At which pressure does the minimum direct gap of H7C11N (P2_1/c) come to 2.07 eV, within 0.01 eV? The following runs with r2SCAN+D3(BJ) in the unnamed code settle this. Calculations are available only at the following settings: 0, 1, 2 and 4 GPa.

The search begins with a run at 0 GPa, which gives 2.27 eV. The first run used the setting at one end of the available range, and its result was too high. That leaves only the settings on one side, so the workflow moves on to 2 GPa, which gives 2.15 eV. Fitting a straight line to the last two runs places the target at about 3.3 GPa. We take 4 GPa, the nearest available setting, which yields 2.07 eV. The run at 4 GPa gives 2.07 eV and so meets the target of 2.07 eV. In total we needed three runs.

For reference, all of the runs are collected here in the order they were carried out.

```
pressure (GPa)  minimum direct gap (eV)
0                                  2.27
2                                  2.15
4                                  2.07
```